### Finding the biaxial strain in the (0001) plane that gives Al3Ga5Se8 (P3m1) a chosen minimum direct gap

Which biaxial strain in the (0001) plane gives Al3Ga5Se8 (P3m1) a minimum direct gap of 1.47 eV, within 0.04 eV? Runs with HSE06@PBE in GPAW 26.7.0 settle it. Atomic positions and cells were first relaxed with PBE+D3(BJ). Calculations can be done at 0, +1, +2 and +3 % and at no other setting.

The first run, at 0 %, gives 1.97 eV. Starting at the extreme setting left a value that is too high. Every remaining setting lies on one side. The next run uses +2 % and gives 1.47 eV. The result lies within the tolerance, so no further run is needed.